Calculations with SevenNet-l3i5 in SevenNet are used to determine the biaxial strain in the (001) plane at which the density of In3As2P (I-4m2) equals 5.16 g/cm³, within 0.01 g/cm³. Calculations are available only at the following settings: -1.5, 0, +1.5 and +3 %.

The search starts at 0 %, with a result of 5.08 g/cm³. It is known that stretching a crystal usually lowers its density. As the value was too low, the search moved to −1.5 %, and the result was 5.16 g/cm³. This is within the tolerance, and the search was stopped after two runs.